The task is to find, among 13 crystals of space group P3m1 that contain palladium, a crystal whose density of states near the Fermi level is 0.474 states/eV per atom to within 0.007 states/eV per atom. Each candidate is calculated separately using the unnamed plane-wave code with PBEsol.

Earlier calculations already provide the mean nearest-neighbour distance of each candidate. I list these values here.

| candidate | mean nearest-neighbour distance (Å) |
|---|---|
| PdTeSe | 2.60 |
| InAuPdGe | 2.63 |
| NiAuPdSn | 2.51 |
| CoNiPd | 2.47 |
| AuPdSnSb | 2.75 |
| InAuPd2Sn | 2.68 |
| InAgAuPd | 2.69 |
| InCuPd2 | 2.66 |
| CuPdSnSb | 2.66 |
| GaAuPdSn | 2.65 |
| In3NiPd | 2.68 |
| InAuPdSb | 2.74 |
| CuAuPd2Sn | 2.60 |

Earlier results for crystals of space group P3m1 that contain palladium indicate that the density of states near the Fermi level tends to be lower when the mean nearest-neighbour distance is larger, so I chose candidates with this in mind. First I calculated InAuPd2Sn, and the density of states near the Fermi level is 0.389 states/eV per atom. The value is too low. So the next pick is InCuPd2, whose mean nearest-neighbour distance is smaller, at 2.66 Å. It gives 0.475 states/eV per atom. This crystal is the one that matches the target of 0.474 states/eV per atom, so the search is complete.